Search over thickness of a film with (11-20) faces for a chosen electron affinity of La2O3 (P-3m1)

Runs with r2SCAN in the unnamed plane-wave code are used to find the thickness of a film with (11-20) faces at which La2O3 (P-3m1) reaches an electron affinity of 1.04 eV. A deviation of up to 0.01 eV is accepted. Calculations are available only at 3.9, 5.9, 7.8 and 9.8 Å.

At 5.9 Å, the first run gives 1.00 eV. The result is too low. A single run cannot show the direction. The next run is at 3.9 Å, and it gives 1.04 eV. This is within the tolerance. The search ends here.